The question is at which strain along the line at right angles to a shortest lattice vector under uniaxial stress the mean nearest-neighbour distance of BiSbTe2Se (single layer) reaches 3.014 Å, within 0.001 Å. I answered it with r2SCAN calculations in VASP. Runs are restricted to the following settings: 0, +1.5, +3 and +4.5 %.

The first run, at 0 %, gives 3.004 Å. So far the value is too low. The next setting follows from the fact that stretching a crystal usually moves its atoms apart, which points to +1.5 %. Its result is 3.009 Å. From the last two runs, a linear estimate lands at about +3.0 %. At +3 %, the closest setting available, the result is 3.014 Å. This is close enough to 3.014 Å, and the search ends after three runs.